**Which of the crystals that contain nickel has the wanted shear modulus**

Calculations with EAM in LAMMPS are used to search 14 crystals that contain nickel. The target is a shear modulus of 63.08 GPa, with a tolerance of 1.00 GPa. One candidate is calculated at a time.

The table below gives the volume per atom of each candidate, taken from earlier calculations.

```json
[
  {"candidate": "Fe2Co5Ni (P4/mmm)", "volume per atom (Å³)": 11.22},
  {"candidate": "CoNiPt2 (I-4m2)", "volume per atom (Å³)": 12.77},
  {"candidate": "CoNi2Mo (F-43m)", "volume per atom (Å³)": 12.53},
  {"candidate": "Co10NiPd5 (Pm)", "volume per atom (Å³)": 12.42},
  {"candidate": "Ti4NiCu5 (P4/mmm)", "volume per atom (Å³)": 14.13},
  {"candidate": "CoNi2Pt (Pmmm)", "volume per atom (Å³)": 11.62},
  {"candidate": "Fe3Co3Ni3Pd2Pt (Pm)", "volume per atom (Å³)": 12.10},
  {"candidate": "CoNi2Pd (Pmm2)", "volume per atom (Å³)": 12.15},
  {"candidate": "Fe3Co2Ni6Pd (Pm)", "volume per atom (Å³)": 11.50},
  {"candidate": "Al8Co3Ni (Pm-3m)", "volume per atom (Å³)": 14.87},
  {"candidate": "NiAg (P4/mmm)", "volume per atom (Å³)": 14.54},
  {"candidate": "FeCoNi2 (R-3m)", "volume per atom (Å³)": 11.12},
  {"candidate": "CoNi2Pt (R-3m)", "volume per atom (Å³)": 11.88},
  {"candidate": "Ta8CoNi3 (P422)", "volume per atom (Å³)": 15.50}
]
```

Among crystals that contain nickel, a larger volume per atom mostly goes with a lower shear modulus. We use this to guide the search.

First, Fe3Co3Ni3Pd2Pt is calculated. Its shear modulus is 51.13 GPa. The value is too low. A smaller volume per atom is called for, so Fe2Co5Ni comes next (11.22 Å³). The result is 53.72 GPa. This is too low. The next candidate should have a smaller volume per atom. We take FeCoNi2, with a volume per atom of 11.12 Å³. It gives 62.62 GPa. This crystal meets the requirement, and the search ends.